At which pressure does the density of Zr2SiGeO8 (R3m) reach 2.330 g/cm³, within 0.010 g/cm³? We answer this with rigid-ion Morse calculations in LAMMPS 22 Jul 2025. Runs are possible only at 0, 1.5, 3 and 6 GPa.

We start at 1.5 GPa. The result is 2.265 g/cm³. The value so far is too low. Since pressure raises the density, the next setting is 3 GPa. It gives 2.295 g/cm³. A straight line through the last two runs reaches the target at about 4.8 GPa. The nearest available setting is 6 GPa. It gives 2.352 g/cm³. 3 GPa and 6 GPa are neighbours, and the target of 2.330 g/cm³ falls between their results. Neither is within the tolerance. No setting meets the target. The nearest result is 2.352 g/cm³, from 6 GPa. Linear interpolation puts the target at about 4.8 GPa.